Among 9 sheets that contain tungsten, we look for an ionisation energy of 5.6 eV, within 0.1 eV. Calculations with PBEsol in SIESTA test the candidates one after another.

We start from earlier calculations. They give the following mean nearest-neighbour distance for the candidates.

| candidate | mean nearest-neighbour distance (Å) |
|---|---|
| WGeTe3 | 2.589 |
| WTe2 | 2.735 |
| WMoTe4 | 2.754 |
| WMoS4 | 2.403 |
| WMoSe4 | 2.544 |
| WMo2Se2S4 | 2.427 |
| WS2 | 2.415 |
| WSeS | 2.458 |
| WMo2Te2S4 | 2.465 |

We can use a trend here. Earlier results for sheets that contain tungsten show that the ionisation energy is mostly lower where the mean nearest-neighbour distance is larger. This points to the next candidate.

Candidate one is WMoSe4. Its calculated ionisation energy is 5.4 eV. That is too low. So a crystal with a smaller mean nearest-neighbour distance comes next: WSeS, whose mean nearest-neighbour distance is 2.458 Å. It gives 5.6 eV. Close enough. This is the crystal with a result near 5.6 eV, and no more candidates are needed.